This search varies the strain along [001] under uniaxial stress for NiSn (Pnma) until its volume per atom comes within 0.01 Å³ of 16.10 Å³. Each run uses PBEsol in the unnamed plane-wave code. Runs are possible only at -2.25, -1.5, -0.75 and 0 %.

Starting at -2.25 %, the calculation returns 16.06 Å³. The value so far is too low. Since stretching a crystal usually gives it more volume, the next run uses -1.5 %. It gives 16.10 Å³. This lies within the tolerance, so the search ends after two runs.